At which biaxial strain in the (0001) plane does the mean nearest-neighbour distance of SiC (wurtzite) reach 1.9088 Å, within 0.0010 Å? This is answered here by calculations with PBE in ABINIT. For reference, the available settings are -0.75, 0, +0.75 and +1.5 %, and no others.

We begin at +0.75 %, which gives 1.9027 Å.

The value so far is too low. Since stretching a crystal usually moves its atoms apart, the next run moves to +1.5 %, which gives 1.9091 Å.

The result meets the target within the tolerance, which ends the search after two runs.

The exact target of 1.9088 Å would lie at about +1.465 %, by interpolation between the runs.